Change in volume per atom as a selection criterion for point defects in crystals that contain selenium

From a set of 15 point defects in crystals that contain selenium, a crystal with a change in volume per atom of 1.047 %, allowing a deviation of 0.200 %, is to be found. Each candidate is calculated individually in the unnamed plane-wave code at the r2SCAN+D3(BJ) level.

The distance to the site's neighbours of each candidate, known from earlier calculations, is listed below.

```
candidate    crystal structure                      defect  mean distance to neighbours (Å)
NbWSe4                   P-6m2  Bi-doped, cell of 24 atoms                             2.77
TiNbSe                  P4/nmm  Br-doped, cell of 24 atoms                             2.71
ZrHf2Se4S2                  Cm  As-doped, cell of 27 atoms                             2.65
HfSe2                CdI2 type  Bi-doped, cell of 27 atoms                             2.99
MoSe2                 P6_3/mmc  Ru-doped, cell of 24 atoms                             2.50
HfSeS                    P-3m1  As-doped, cell of 48 atoms                             2.66
ZrTiSe4                   P2/m  Bi-doped, cell of 24 atoms                             2.95
W2Se3S                    P3m1  Sb-doped, cell of 24 atoms                             2.74
Al8Se5S3                  P3m1  Zn-doped, cell of 48 atoms                             2.44
TiSnSe2S2                 P3m1  Sb-doped, cell of 24 atoms                             2.64
TiPt2SnSe8                P3m1  Ga-doped, cell of 48 atoms                             2.60
Ga3InTe2Se2               P3m1  Cd-doped, cell of 32 atoms                             2.62
Ga2Tl2Se3S                P3m1                     8.33% P                             2.34
Hf2SnSe3S3                P3m1  In-doped, cell of 36 atoms                             2.62
Hf2TeSe2S                 P3m1                     5.56% I                             2.95
```

For point defects in crystals that contain selenium, it is known from earlier results that a larger distance to the site's neighbours is mostly accompanied by a larger change in volume per atom. This trend is used to select the next candidate.

The calculation of Cd-doped Ga3InTe2Se2 is carried out first and gives -1.346 %. This result is below the target, so a crystal with a larger distance to the site's neighbours is taken next: Bi-doped NbWSe4, whose distance to the site's neighbours is 2.77 Å. It gives 5.591 %. A linear estimate from the last two results places the target near a distance to the site's neighbours of 2.67 Å. The closest remaining candidate is As-doped HfSeS, at 2.66 Å, which yields -0.355 %. From the last two results, a linear estimate points to a distance to the site's neighbours of roughly 2.69 Å. Among those left, Br-doped TiNbSe is closest with 2.71 Å. It returns 0.771 %. Drawing a straight line through the last two points, the target should sit near a distance to the site's neighbours of 2.72 Å. Sb-doped W2Se3S is nearest among those left, with 2.74 Å, and comes out at 1.198 %. This crystal is therefore accepted as the one looked for, and the search is concluded.